Searching crystals of space group C2/m for a target volume per atom

The aim is to find, among 9 crystals of space group C2/m, one with a volume per atom of 13.1 Å³, to within 0.5 Å³. Candidates are calculated one after another with PET-OMat-S, using UPET 0.3.1. The table below gives the known mean atomic mass of each candidate.

```
candidate     mean atomic mass (u)
Na2Cu2TeO6                      36
Sc2Ge3Te3Se3                    84
Ti5MoC6                         34
ZrO2                            41
Ag2Au3Sn                       154
SnPb5S6                        112
RhRu                           102
BaBiO3                          79
TiW4                           157
```

For crystals of space group C2/m, earlier results suggest that mean atomic mass and volume per atom rise together: a higher mean atomic mass usually means a larger volume per atom. This is how the candidates are chosen.

The first candidate is BaBiO3, with a volume per atom of 17.2 Å³. The result is too high. We move to a crystal with a lower mean atomic mass, ZrO2 (41 u), which gives 15.1 Å³. Too high, so a lower mean atomic mass is wanted next. Ti5MoC6, with 34 u, gives 10.2 Å³. The value falls short, so the next choice is Na2Cu2TeO6, with a higher mean atomic mass of 36 u. It comes out at 12.9 Å³. This crystal is the one that was looked for, so the search stops here.